This search looks among 11 films with (100) faces for one whose ionisation energy is 6.389 eV within 0.060 eV, calculating candidates one by one with PBE in the unnamed code. The table below gives the mean nearest-neighbour distance of each candidate, taken from earlier calculations.

<table>
<tr><th>candidate</th><th>crystal structure</th><th>film</th><th>mean nearest-neighbour distance (Å)</th></tr>
<tr><td>GaCuS2(100)</td><td>Pmn2_1</td><td>3.8 Å</td><td>2.217</td></tr>
<tr><td>AlGa4P5(100)</td><td>Imm2</td><td>5.8 Å</td><td>2.360</td></tr>
<tr><td>Y2ScInN4(100)</td><td>I-4m2</td><td>9.6 Å</td><td>2.272</td></tr>
<tr><td>ZrSO(100)</td><td>P4/nmm</td><td>14.4 Å</td><td>2.328</td></tr>
<tr><td>MgZn3Cd2O6(100)</td><td>C2</td><td>15.2 Å</td><td>2.002</td></tr>
<tr><td>GaIn4Sb5(100)</td><td>I-4m2</td><td>9.3 Å</td><td>2.810</td></tr>
<tr><td>Pb6Te2SeS3(100)</td><td>C2/m</td><td>13.2 Å</td><td>2.895</td></tr>
<tr><td>ZrO2(100)</td><td>P4_2/nmc</td><td>10.9 Å</td><td>2.039</td></tr>
<tr><td>Ga3As2P(100)</td><td>I-4m2</td><td>8.0 Å</td><td>2.417</td></tr>
<tr><td>TaVO5(100)</td><td>Pmn2_1</td><td>5.6 Å</td><td>1.765</td></tr>
<tr><td>ZnSnN2(100)</td><td>Pca2_1</td><td>11.8 Å</td><td>2.014</td></tr>
</table>

For films with (100) faces, earlier results indicate that the ionisation energy is mostly lower where the mean nearest-neighbour distance is larger, and the search made use of this.

1. For the first candidate, Y2ScInN4(100), the calculation gives 3.628 eV.
2. This is too low, so a crystal with a smaller mean nearest-neighbour distance comes next: TaVO5(100), whose mean nearest-neighbour distance is 1.765 Å. It gives 6.381 eV.

That places it within the tolerance, and the search concludes after two runs.